Picking a crystal from crystals with the half-Heusler structure to match a set minimum optical phonon frequency

Problem: which of 12 crystals with the half-Heusler structure has a minimum optical phonon frequency of 212.27 cm⁻¹, within 4.00 cm⁻¹? I calculate the minimum optical phonon frequency with LDA in GPAW 26.7.0, one candidate at a time. From earlier calculations, the candidates have the following mean nearest-neighbour distances.

```
candidate  mean nearest-neighbour distance (Å)
HfPtSn                                  2.7085
ZrRhAs                                  2.5959
LiZnSb                                  2.6891
LuPtBi                                  2.8206
HfPdSn                                  2.6950
HfNiSn                                  2.5877
ZnGaAu                                  2.5819
TiPdGe                                  2.5253
MgNiP                                   2.3778
LuNiSb                                  2.6428
CsKO                                    2.8511
BaClF                                   2.9099
```

In earlier results for crystals with the half-Heusler structure, the minimum optical phonon frequency is mostly lower when the mean nearest-neighbour distance is larger. This tells me which candidate to try. I start with CsKO, whose minimum optical phonon frequency comes out as 130.79 cm⁻¹. Too low. I move to a smaller mean nearest-neighbour distance and choose TiPdGe (2.5253 Å), which gives 212.81 cm⁻¹. With this I have found the crystal for the target of 212.27 cm⁻¹ after two runs.